The search covers 16 films that contain oxygen, looking for an electron affinity of 2.76 eV within 0.10 eV. I calculated the electron affinity for one candidate at a time, with WC in SIESTA. Before these calculations, the structures were relaxed with r2SCAN, which is a different method from the one used for the values here.

We already have the band gap of each candidate from previous calculations. They are:

<table>
<tr><th>candidate</th><th>crystal structure</th><th>film</th><th>band gap (eV)</th></tr>
<tr><td>LaYO3(10-10)</td><td>R32</td><td>6.9 Å</td><td>3.198</td></tr>
<tr><td>MgZnO2(010)</td><td>Pmc2_1</td><td>16.8 Å</td><td>1.781</td></tr>
<tr><td>Mg4ZnO5(100)</td><td>C2/m</td><td>12.9 Å</td><td>0.278</td></tr>
<tr><td>Li2TiO3(010)</td><td>C2/c</td><td>12.8 Å</td><td>1.893</td></tr>
<tr><td>Al3GaO6(11-20)</td><td>R-3</td><td>9.8 Å</td><td>3.408</td></tr>
<tr><td>ScTaO4(010)</td><td>P2/c</td><td>5.7 Å</td><td>4.045</td></tr>
<tr><td>YAlO3(11-20)</td><td>R-3c</td><td>10.5 Å</td><td>4.146</td></tr>
<tr><td>LiTaO3(11-20)</td><td>R3c</td><td>7.8 Å</td><td>3.068</td></tr>
<tr><td>GaInO3(11-20)</td><td>R3c</td><td>7.9 Å</td><td>1.365</td></tr>
<tr><td>Ba2YNbO6(110)</td><td>Fm-3m</td><td>8.9 Å</td><td>2.359</td></tr>
<tr><td>NbVO4(110)</td><td>I4_1md</td><td>4.7 Å</td><td>0.204</td></tr>
<tr><td>CuPbAsO4(001)</td><td>P-1</td><td>15.0 Å</td><td>1.643</td></tr>
<tr><td>AlInO3(11-20)</td><td>R3c</td><td>5.2 Å</td><td>1.643</td></tr>
<tr><td>MgTi2O5(001)</td><td>Cmcm</td><td>5.0 Å</td><td>2.678</td></tr>
<tr><td>ZrGeO4(001)</td><td>I4_1/a</td><td>5.3 Å</td><td>3.650</td></tr>
<tr><td>Sr2GaSbO6(100)</td><td>I4/m</td><td>11.0 Å</td><td>0.926</td></tr>
</table>

Among films that contain oxygen, a larger band gap has mostly gone with a smaller electron affinity in earlier results. I used that to guide the choice.

1. I started with NbVO4(110), which gives 4.84 eV.
2. The value is too high. Going to a larger band gap leads to Ba2YNbO6(110) at 2.359 eV, which gives 2.73 eV.

That is close enough to 2.76 eV, so the search stops with this crystal.